**Search over share of In replaced by Sc for a prescribed formation energy in GaIn3O6 (R3)**

Target: a formation energy of -3.033 eV/atom (tolerance 0.080 eV/atom) for GaIn3O6 (R3), adjusted through the share of In replaced by Sc. Method: optB88-vdW, SIESTA 5.4.2. The computed settings are restricted to 0, 33.3, 66.7 and 100 %.

The first run, at 33.3 %, gives -2.438 eV/atom.

The value is too high. To determine the direction of change, a second run at 66.7 % was made, which gives -2.980 eV/atom.

This meets the target within the tolerance, so the search terminates.